The question was at which share of Te replaced by S the mean nearest-neighbour distance of InTe (single layer) reaches 2.844 Å, within 0.010 Å. I answered it with CHGNet 0.3.0 calculations in the chgnet package. Only 0, 16.7, 50, 83.3 and 100 % are available as settings for these runs.

Starting at 50 %, the calculation gave 2.662 Å. Too low, but with only one run I couldn't tell which way to move. A second run at 16.7 % gave 2.771 Å.

The step was in the right direction but too short, so the next run was at 0 %, giving 2.839 Å. Since that falls inside the tolerance, no further runs were needed. In total it took three runs.